Here is a search problem. For Zr3Hf3O2 (C2), at which biaxial strain in the (001) plane does the mean nearest-neighbour distance come to 2.2497 Å within 0.0020 Å? The runs use PBE in CP2K 2026.2. For this exercise, a calculation can be done at -2, -1, 0, +1 and +2 %, but not in between or beyond these values.

Run one is at +2 % and yields 2.2729 Å. With the result too high, we use a piece of physics: stretching a crystal usually moves its atoms apart. That puts the next setting at 0 %, and the calculation gives 2.2568 Å.

From the last two results, a straight line suggests about -0.9 %. So we try -1 %, the nearest available setting. The result is 2.2489 Å. We are within the tolerance now, and the search stops.

The table below lists every run described above, in the order in which it was made.

```json
[
  {"strain (%)": 2, "mean nearest-neighbour distance (Å)": 2.2729},
  {"strain (%)": 0, "mean nearest-neighbour distance (Å)": 2.2568},
  {"strain (%)": -1, "mean nearest-neighbour distance (Å)": 2.2489}
]
```